The pressure at which the lattice parameter c of Ta2NbVN4 (P3m1) reaches 11.7446 Å, within 0.0020 Å, is sought by calculations with r2SCAN in the unnamed code. Runs are possible only at the following settings: 0, 1.5, 3, 4.5 and 6 GPa.

The initial calculation is performed at 0 GPa and yields 11.7616 Å. Because pressure usually shortens the lattice parameters, and the value so far is too high, the search was moved to 1.5 GPa. A value of 11.7529 Å was found. From a straight line through the two most recent results, the target is expected near 2.9 GPa. At 3 GPa, the closest available setting, 11.7440 Å is obtained. This is within the tolerance, and the search ends after three runs.